Using PET-OMAD-S+D3(BJ) in UPET 0.3.1, we searched for the biaxial strain in the (0001) plane giving a volume per atom of 21.218 Å³ for Al2SeS (P-6m2), to within 0.030 Å³. The search was limited to the settings for which runs were possible, namely -2.25, -1.5, -0.75 and 0 %.

A first run at -1.5 % gave 21.478 Å³. -2.25 % came next and gave 21.238 Å³. It was chosen because the value had been too high and stretching a crystal usually gives it more volume. That result lay close enough to the target of 21.218 Å³, so no further runs were made.